Question: which biaxial strain in the (001) plane gives HfO2 (P2_1/c) a volume per atom of 12.10 Å³, to within 0.03 Å³? Runs with MACE at the MACE-MPA-0 level settle it. We can run at -2.4, -1.2, 0, +1.2 and +2.4 % and at no other setting.

The run at 0 % comes first and gives 11.75 Å³.

The value so far is too low. Since stretching a crystal usually gives it more volume, the next setting is +2.4 %, which gives 12.09 Å³.

That is within tolerance, so no further run is needed. The search took two runs.